We searched 11 crystals that contain strontium for one with a minimum direct gap of 2.796 eV, within 0.060 eV, calculating the minimum direct gap of each candidate in turn with rSCAN in GPAW. The geometries came from an earlier relaxation with PBEsol. For all candidates, the mean atomic mass was available in advance, as listed in the following table.

| candidate | mean atomic mass (u) |
|---|---|
| SrTi2PbO6 (Imm2) | 49 |
| SrCaTi2O6 (I-42m) | 32 |
| SrHfO3 (I4/mcm) | 63 |
| SrZrAl2O6 (P4/mmm) | 33 |
| Sr2HfTiO6 (I4/m) | 50 |
| SrZrTiPbO6 (Pmm2) | 53 |
| SrTiO3 (cubic perovskite) | 37 |
| BaSrTi2O6 (Imm2) | 42 |
| SrTiO3 (I4/mcm) | 37 |
| BaSrTi2O6 (Pm) | 42 |
| Sr2HfSnO6 (P4/mmm) | 57 |

For crystals that contain strontium, earlier results had shown that the mean atomic mass and the minimum direct gap mostly rose together, with a higher mean atomic mass giving a larger minimum direct gap. We relied on this when choosing. The calculation for the first candidate, SrCaTi2O6, gave 2.659 eV. That was too low, so a crystal with a higher mean atomic mass came next: SrZrAl2O6, whose mean atomic mass was 33 u. It gave 2.734 eV. The result was below the target, and we moved to a higher mean atomic mass with SrTiO3 (cubic perovskite) (37 u), which gave 2.649 eV. With SrTiO3 (cubic perovskite), the result moved away from the target although the rule of thumb suggested otherwise, so the mean atomic mass was not the only factor at work. The search continued. Since the value was too low, the next candidate had a higher mean atomic mass. This was BaSrTi2O6 (Pm), with a mean atomic mass of 42 u, and it gave 2.768 eV. That result matched 2.796 eV within the tolerance, so the search stopped after four runs.